**Crystals that contain aluminium: picking one by its density**

Our task is to find, among 14 crystals that contain aluminium, a crystal with a density of 7.558 g/cm³, within 0.300 g/cm³. Each candidate gets its own optB86b-vdW calculation in VASP 6.6.1.

Here is the mean atomic mass for all the candidates, known before we begin:

```json
[
  {"candidate": "AlIr (CsCl type)", "mean atomic mass (u)": 110},
  {"candidate": "Al2Pt (antifluorite)", "mean atomic mass (u)": 83},
  {"candidate": "TaAl (WC type)", "mean atomic mass (u)": 104},
  {"candidate": "TaAl2Ni (I-4m2)", "mean atomic mass (u)": 73},
  {"candidate": "TaAlFe2 (Heusler)", "mean atomic mass (u)": 80},
  {"candidate": "AlCo2Ag2As (P3m1)", "mean atomic mass (u)": 73},
  {"candidate": "Al2GaAg3S6 (P31m)", "mean atomic mass (u)": 53},
  {"candidate": "AlNiCu2 (P4/mmm)", "mean atomic mass (u)": 53},
  {"candidate": "Al3Ga3WO12 (R3)", "mean atomic mass (u)": 35},
  {"candidate": "TiAl3 (I4/mmm)", "mean atomic mass (u)": 32},
  {"candidate": "AlGaCo (half-Heusler)", "mean atomic mass (u)": 52},
  {"candidate": "AlN (rock salt)", "mean atomic mass (u)": 20},
  {"candidate": "AlPd (P2_13)", "mean atomic mass (u)": 67},
  {"candidate": "Al2AsP (P-4m2)", "mean atomic mass (u)": 40}
]
```

If we look at earlier results for crystals that contain aluminium, a higher mean atomic mass mostly comes with a higher density. We choose the next candidate with that in mind. Our first calculation, for Al3Ga3WO12, gives a density of 6.015 g/cm³. Since we're below the target, we try AlGaCo, with its higher mean atomic mass of 52 u. It gives 5.827 g/cm³. That goes against the rule of thumb: AlGaCo takes us away from the target. Clearly mean atomic mass isn't the whole story, so we continue. Since we're below the target, we try TaAl2Ni, with its higher mean atomic mass of 73 u. It gives 8.343 g/cm³. We take a linear estimate through the last two results: a mean atomic mass of about 66 u. The best match left is AlPd, at 67 u, which gives 7.638 g/cm³. That is the one we want, so we stop the search after four runs.